Which of the crystals that contain oxygen has the wanted band gap

We look for a crystal among 13 crystals that contain oxygen whose band gap is 4.50 eV, to within 0.20 eV. Candidates are calculated one by one with r2SCAN in the unnamed code. Earlier calculations give the formation energy for every candidate, as shown in the following table.

| candidate | structure | formation energy (eV/atom) |
|---|---|---|
| HfCu2GeO4 | P-3m1 | -1.4166 |
| LuAlBi2O6 | P4/mmm | -2.0120 |
| CrWAsO | P4/nmm | -0.8531 |
| Mg4Cd3O7 | R-3m | -2.1762 |
| LiInO | C2/m | -1.1653 |
| Sr2ZrHfO6 | Amm2 | -3.5805 |
| Sc2InCuO4 | P-6m2 | -2.6555 |
| CrRe2MoO12 | I4/mmm | -1.7318 |
| Mg2ZnCdO4 | P3m1 | -2.1003 |
| ScAlO3 | R-3c | -3.4835 |
| TiPbBi2O6 | Pmm2 | -1.7504 |
| Sr4AlSbO8 | C2/m | -2.8556 |
| SiGe3N4O2 | P1 | -0.9478 |

For crystals that contain oxygen, earlier results suggest that a higher formation energy usually comes with a smaller band gap, and the search follows this. For the first candidate, CrWAsO, the band gap comes out as 0.00 eV. Since the value falls short of the target, Sr4AlSbO8 was taken next because of its lower formation energy of -2.8556 eV/atom. The result is 3.49 eV. The last two results, joined by a straight line, suggest a formation energy of about -3.4351 eV/atom. Among those left, ScAlO3 (-3.4835 eV/atom) is closest. The result is 4.51 eV. The search therefore ends with this crystal.